The aim is to find the thickness of a film with (001) faces at which KI (rock salt) has a minimum direct gap of 3.97 eV within 0.01 eV, using PBEsol calculations in GPAW. Runs are available only at 7, 10.5, 14 and 17.5 Å.

The search starts at 10.5 Å, where the value is 4.01 eV.

Above target. A second point at 14 Å is needed to see the direction and gives 3.99 eV.

The change was in the right direction but too small. Going further, to 17.5 Å, gives 3.97 eV.

The search is complete after three runs, since this value is within the tolerance.